Finding the share of As replaced by N that gives BAs (zinc blende) a wanted shear modulus

The task: find the share of As replaced by N at which BAs (zinc blende) has a shear modulus of 152.05 GPa, to within 8.00 GPa. Each run is a PBEsol calculation in VASP 6.6.1. Keep in mind that runs can be done at 0, 25, 50, 75 and 100 % and nowhere in between.

The search begins at 100 %, which gives 388.51 GPa. The first result, taken at an end of the range, was too high. That leaves settings on one side only, so we go on with 75 %, which yields 236.72 GPa.

A linear estimate from the last two runs points to about 61 %, so we run at 50 %, the closest setting, and get 174.84 GPa. We need to go further in the same direction. At 25 %, the result is 148.20 GPa. That is close enough to 152.05 GPa, so we stop.